Out of 11 point defects in crystals that contain nitrogen, one with a maximum gap near the Fermi level of 1.7 eV is sought, within 0.1 eV. Each candidate is calculated in turn with LDA in Quantum ESPRESSO. The table below gives the distance to the site's neighbours of every candidate, taken from earlier calculations.

| candidate | crystal structure | defect | mean distance to neighbours (Å) |
|---|---|---|---|
| ScAlInN3 | P3m1 | O-doped, cell of 24 atoms | 2.200 |
| GaN | Cmc2_1 | 12.5% C, +1.2% biaxial strain in the (11-20) plane | 1.948 |
| GaInN2 | P3m1 | Zn-doped, cell of 36 atoms | 1.988 |
| ScGaN2 | R-3m | Si-doped, cell of 28 atoms | 2.488 |
| Si3N4 | P31c | C-doped, cell of 28 atoms | 1.802 |
| NaCNO | R3m | Li-doped, cell of 32 atoms | 2.227 |
| Si3Ge3N8 | Pm | C-doped, cell of 28 atoms | 1.837 |
| ScAlN2 | R3m | Si-doped, cell of 28 atoms | 2.423 |
| Al5Ga3N8 | Cm | Ge-doped, cell of 32 atoms | 1.952 |
| YScAlN3 | P3m1 | Pb-doped, cell of 24 atoms | 2.402 |
| Sc2Al2InN5 | R3m | Zn-doped, cell of 40 atoms | 2.165 |

Earlier results for point defects in crystals that contain nitrogen show that those with a larger distance to the site's neighbours mostly have a smaller maximum gap near the Fermi level. This guides the choice of the next candidate. First comes Si-doped ScAlN2, with a maximum gap near the Fermi level of 1.2 eV. Too low. The search moves to a smaller distance to the site's neighbours and takes Pb-doped YScAlN3 (2.402 Å). Its result is 0.3 eV. For Pb-doped YScAlN3 the value went the wrong way, contrary to the rule of thumb. The distance to the site's neighbours alone does not decide the outcome, and the search continues. Since the value is too low, O-doped ScAlInN3 is chosen next for its smaller distance to the site's neighbours, 2.200 Å. It gives 1.7 eV. This crystal is the one that was looked for, and the search ends after three runs.